For GeSe2 (I-42d), we want the strain along [001] under uniaxial stress at which its electronic permittivity equals 8.263 within 0.008. Runs with PBEsol in the unnamed plane-wave code settle this. The settings available for the runs were -1, -0.5, 0, +0.5 and +1 %, and no others.

We start at 0 %, which gives 8.171. This is too low, but a single point does not show the direction, so we make a second run at +1 %. The result is 8.261. With this result inside the tolerance, we can stop the search.